The question is which of 10 crystals that contain niobium has a Debye temperature of 686.03 K, within 10.00 K. I calculated candidates one at a time using PET-MAD-S 1.6 in UPET.

For each candidate, the volume per atom from earlier calculations is as follows.

| candidate | volume per atom (Å³) |
|---|---|
| Ta2NbGe6 (C222) | 16.00 |
| NaNbSeS (P-6m2) | 19.10 |
| NbO2 (rutile) | 11.79 |
| NbMo4 (Fmmm) | 16.19 |
| TaNbSi2 (P4/mmm) | 16.71 |
| Nb3Mo2N5 (R-3m) | 10.56 |
| NbV3N5 (Cm) | 9.89 |
| Nb2V2CN3 (P3m1) | 9.87 |
| NbAs (NiAs type) | 17.53 |
| Li2NbBiO6 (R3) | 10.98 |

Earlier results for crystals that contain niobium show that those with a larger volume per atom mostly have a lower Debye temperature. I used this to guide the choice.

The search starts at Nb2V2CN3, whose Debye temperature is 822.19 K. Since the result is above the target, I picked NbO2, with a larger volume per atom of 11.79 Å³. Its result is 423.35 K. By a straight line through the two latest results, the target lies near a volume per atom of 10.53 Å³. So next is Nb3Mo2N5, at 10.56 Å³: 344.92 K. Nb3Mo2N5 did not follow the rule of thumb and moved away from the target, so volume per atom alone does not decide it. The search goes on. Since the result is below the target, I picked NbV3N5, with a smaller volume per atom of 9.89 Å³. Its result is 679.11 K. This crystal fits the target within the tolerance, and I stopped the search after four runs.